Finding the pressure that gives ZrC (rock salt) a chosen shortest interatomic distance

At which pressure does the shortest interatomic distance of ZrC (rock salt) reach 2.277 Å, within 0.003 Å? Calculations with PBE in the unnamed plane-wave code answer this. Runs can only be done at -2, -1, 0, 0.9, 2.1, 9, 15, 22.5 and 30 GPa.

At −1 GPa, the first value is 2.358 Å. So far the result is too high. It is known that pressure usually brings the atoms closer together. This points to 0 GPa as the next setting, which gives 2.354 Å. A straight line through the last two points crosses the target at about 19.25 GPa. Of the available settings, 22.5 GPa is nearest. It gives 2.288 Å. The target is still ahead in the same direction. The next run is at 30 GPa. It gives 2.271 Å. The search ends without a match. Between 22.5 GPa and 30 GPa, two adjacent settings, the result passes 2.277 Å, yet neither lands within the tolerance. 30 GPa comes closest, giving 2.271 Å. Interpolating linearly between them gives a setting of about 27.35 GPa.